This page records a search among 13 crystals of space group C2 for a band gap of 4.046 eV, with a tolerance of 0.090 eV. Each candidate is calculated in turn with PBE in CP2K. Below, each candidate is listed with its known mean atomic mass.

| candidate | mean atomic mass (u) |
|---|---|
| Al3Mo3SiGe2 | 60.24 |
| In4SbAsP2 | 89.74 |
| TiSi2O6 | 22.23 |
| LiTaNbAgO6 | 48.47 |
| Zr2TeS3 | 67.70 |
| HfSi5Ge6 | 62.89 |
| Au9HgSn2 | 184.23 |
| ZrWO5 | 50.72 |
| CdHg2Te3 | 149.40 |
| Al8Cu3Ru | 42.30 |
| MgZn4CdO6 | 41.19 |
| TaNbP2 | 83.95 |
| ZrHf3Ta2N6 | 89.39 |

Earlier results for crystals of space group C2 show that those with a higher mean atomic mass mostly have a smaller band gap, which guides the choice.

1. A first calculation, for LiTaNbAgO6, yields a band gap of 2.372 eV.
2. Too low, then, so we look for a lower mean atomic mass and pick TiSi2O6 (22.23 u). The result is 4.074 eV.

This crystal is the one sought, which ends the search after two runs.